**Lattice parameter a of InNi2 (P6_3/mmc) as a function of pressure**

We want to know the pressure at which InNi2 (P6_3/mmc) has a lattice parameter a of 4.3002 Å, to within 0.0030 Å. The runs below were done with PBE in VASP 6.6.1. Keep in mind that runs exist for 0, 2, 4 and 6 GPa only.

The first run, at 0 GPa, gives 4.3183 Å. We know that pressure usually shortens the lattice parameters. With the value too high, the next run uses 4 GPa and gives 4.2811 Å. A straight line through the last two runs reaches the target at about 1.9 GPa. The nearest setting available is 2 GPa, which gives 4.2993 Å. This is within the tolerance, so the search stops here.

Here are all the runs from this section, in the order they were made.

| pressure (GPa) | a (Å) |
|---|---|
| 0 | 4.3183 |
| 4 | 4.2811 |
| 2 | 4.2993 |